Which biaxial strain in the (001) plane gives AlGa4P5 (Imm2) a density of 3.83 g/cm³, within 0.01 g/cm³? To find out, we ran PBE calculations in VASP at several settings. Only the settings -3.6, -2.4, -1.2 and 0 % were available for the runs.

A first calculation at 0 % gives a value of 3.67 g/cm³.

With the value too low, the choice of the next setting follows from the fact that stretching a crystal usually lowers its density. Accordingly, −1.2 % is tried next, and it yields 3.72 g/cm³.

From a straight line through the latest two values, the target falls at roughly −3.8 %. Running the nearest setting, −3.6 %, gives 3.83 g/cm³.

Since this matches the target of 3.83 g/cm³ within the tolerance, no further runs are needed.

The complete set of runs, in order of execution, is given in the table that follows.

```
strain (%)  density (g/cm³)
0                      3.67
−1.2                   3.72
−3.6                   3.83
```